The target was a Debye temperature of 323.81 K, within 9.00 K, among 9 crystals that contain platinum. Calculations used SevenNet-0 in SevenNet, one candidate at a time.

Known values of the mean atomic mass for the candidates were as follows.

| candidate | mean atomic mass (u) |
|---|---|
| ZrAu7Pt (Imm2) | 185.01 |
| NiPtRhRu (Pmmm) | 114.44 |
| PtPb2 (P31m) | 203.16 |
| HfPtBi (I4mm) | 194.18 |
| HoPtBi (P4_2/mmc) | 189.66 |
| FeNiPtIr (P2/m) | 125.46 |
| YbPdPt4 (Cmmm) | 176.63 |
| NbPt2Mo5 (P-4m2) | 120.35 |
| MnNi5CuPt (Pmmm) | 75.88 |

For crystals that contain platinum, earlier results indicated that the Debye temperature was mostly lower when the mean atomic mass was higher. Candidates were picked on that basis.

First, YbPdPt4 was calculated. Its Debye temperature came out as 226.65 K.

The result lay below the target. The next candidate, FeNiPtIr, had a lower mean atomic mass (125.46 u) and gave 268.69 K.

Since the value fell short of the target, NiPtRhRu was chosen for its lower mean atomic mass of 114.44 u. Its result was 324.85 K.

With this result inside the tolerance, the crystal was identified and no further candidates were examined. The search used three runs.